Candidates are 10 crystals that contain cadmium. Want mean nearest-neighbour distance at 2.707 Å, within 0.040 Å. LDA in VASP 6.6.1, one at a time.

Mean atomic mass for all candidates, known beforehand:

```
candidate	structure	mean atomic mass (u)
CaCdO2	P4/nmm	46.1
CdCu2O4	spinel	43.4
Cd3Te2Se	P3m1	111.9
Al4Cd2Se3S5	Cm	52.1
MgCdW2O8	P2	52.7
CaCdPb	P-62m	119.9
Al2Cd3SiO8	Cm	39.1
CdF2	fluorite	50.1
Sc2CdS4	Ama2	47.2
CsCdI2Br	C2	115.8
```

We pick using a trend seen before in crystals that contain cadmium. Those with a higher mean atomic mass mostly have a larger mean nearest-neighbour distance. The trend is not assumed beyond crystals that contain cadmium.

1. CdCu2O4 first. Result: 1.992 Å.
2. Under target, so higher mean atomic mass next. Candidate Cd3Te2Se, mean atomic mass 111.9 u. Result: 2.694 Å.

This crystal is the one we wanted. Search done after two runs.